This search finds the biaxial strain in the (001) plane for which BaTiO3 (P4mm) reaches a density of 6.044 g/cm³, with a tolerance of 0.007 g/cm³. Runs use PBEsol in VASP. Calculations can be set up at -1.5, -0.75, 0, +0.75 and +1.5 % and at no other settings.

A first calculation at 0 % yields 6.120 g/cm³. Stretching a crystal usually lowers its density. As the value is too high, +0.75 % is the next setting to try. It gives 6.082 g/cm³.

From a straight line through the last two points, the target lies near +1.50 %. At +1.5 %, the nearest setting, the result is 6.039 g/cm³. This is close enough to 6.044 g/cm³. The search is complete.